We look among 9 crystals that contain silicon for one with a density of states near the Fermi level of 0.30 states/eV per atom, within 0.01 states/eV per atom. The candidates are calculated one after the other with LAK, using VASP. The geometries were not relaxed with the method used here but beforehand with r2SCAN+rVV10. The table below gives the mean atomic mass of each candidate, which is known in advance.

```
candidate   structure  mean atomic mass (u)
TaSiC2           Pmm2                    58
Si3GeC4          Pmm2                    26
SiSnTe         P4/nmm                    91
SiSnPbC           R3m                    92
ZnSiN2          P-6m2                    30
SiPbC2           Pmm2                    65
HfSi4Ge2C3       Imm2                    47
ZrSi4Ge2C3       Imm2                    38
Si4Ge2SnC3       Imm2                    41
```

Among crystals that contain silicon, a higher mean atomic mass has mostly gone together with a higher density of states near the Fermi level in earlier results, and this is used to choose among the candidates.

The first candidate is SiSnTe, whose density of states near the Fermi level comes out as 0.37 states/eV per atom. The result is above the target. We therefore move to a lower mean atomic mass and take TaSiC2 (58 u), which gives 0.28 states/eV per atom. The last two results, taken on a straight line, point to a mean atomic mass of about 65 u. We therefore take SiPbC2, whose mean atomic mass of 65 u is nearest, and obtain 0.30 states/eV per atom. That matches the target, 0.30 states/eV per atom, and the search ends here.